Question: which of 12 crystals that contain silicon has a maximum zone-centre phonon frequency without LO shift of 692 cm⁻¹, within 20 cm⁻¹? We calculate the maximum zone-centre phonon frequency without LO shift one candidate at a time, using PET-MAD-S 1.6 in UPET. The table below shows the volume per atom for each candidate. These values come from earlier calculations.

<table>
<tr><th>candidate</th><th>structure</th><th>volume per atom (Å³)</th></tr>
<tr><td>W2Si3Ge</td><td>Cm</td><td>13.755</td></tr>
<tr><td>TaSi4C5</td><td>R3m</td><td>11.096</td></tr>
<tr><td>Si5Ge2Sn5</td><td>Pmm2</td><td>26.405</td></tr>
<tr><td>Au2SiPbS4</td><td>I222</td><td>24.206</td></tr>
<tr><td>Si4GeC3</td><td>P-43m</td><td>12.538</td></tr>
<tr><td>ZnSiSbAs</td><td>I2_12_12_1</td><td>24.435</td></tr>
<tr><td>Si4Ge7Sn</td><td>P3m1</td><td>22.872</td></tr>
<tr><td>Si3Ge7</td><td>R3m</td><td>21.990</td></tr>
<tr><td>PdPt7Si7Ge</td><td>Pm</td><td>15.274</td></tr>
<tr><td>TaNbSi2</td><td>P-6m2</td><td>20.795</td></tr>
<tr><td>BaSiF6</td><td>P2/m</td><td>13.689</td></tr>
<tr><td>TaSi4Ge4C</td><td>Cm</td><td>19.288</td></tr>
</table>

For crystals that contain silicon, earlier results link volume per atom and maximum zone-centre phonon frequency without LO shift. As the volume per atom rises, the maximum zone-centre phonon frequency without LO shift usually falls. The choice follows that link. For Au2SiPbS4, the first candidate, we get 482 cm⁻¹. The value falls short. TaSi4Ge4C has a smaller volume per atom, namely 19.288 Å³. We calculate it and get 706 cm⁻¹. The result is close enough to the target. So this crystal is the one we wanted.